Worked exercise: searching films that contain vanadium for a given density of states near the Fermi level

Calculations with PBEsol in the unnamed code, one candidate at a time, are used to find which of 12 films that contain vanadium has a density of states near the Fermi level of 1.3 states/eV per atom, within 0.1 states/eV per atom.

Before the search, we gather the mean nearest-neighbour distance of each candidate from earlier calculations into a table.

| candidate | crystal structure | film | mean nearest-neighbour distance (Å) |
|---|---|---|---|
| V2AlFe3(101) | – | 11 Å, Fe at the surface | 2.3494 |
| Ta2V7(111) | – | 8 Å, Ta at the surface | 2.4894 |
| V4Al2Fe5Cu(101) | – | 11 Å, Cu at the surface | 2.4095 |
| V4Pd5(001) | I4/mmm | 3.7 Å | 2.4338 |
| TiV2C2(11-20) | R-3m | 8.8 Å | 1.9677 |
| VNiPt(110) | Pmmm | 4.3 Å | 2.4183 |
| TiVSi4(010) | Amm2 | 5.2 Å | 2.4648 |
| VRu(110) | CsCl type | 12.6 Å | 2.5166 |
| TiVSi2Ge2(110) | F222 | 10.3 Å | 2.4954 |
| VWN2(100) | Imm2 | 7.0 Å | 2.0350 |
| VAlCo2(110) | Heusler | 6.0 Å | 2.3853 |
| V5S4(101) | I4/m | 11.8 Å | 2.2966 |

Earlier calculations on films that contain vanadium show that the density of states near the Fermi level mostly increases with the mean nearest-neighbour distance. This rule, which we apply only to films that contain vanadium, guides the choice.

Our first choice is V4Al2Fe5Cu(101), which gives 0.8 states/eV per atom.

We are below the target, so we move to VRu(110), with a larger mean nearest-neighbour distance of 2.5166 Å. Its result is 1.3 states/eV per atom.

We have found the crystal we were looking for, which ends the search.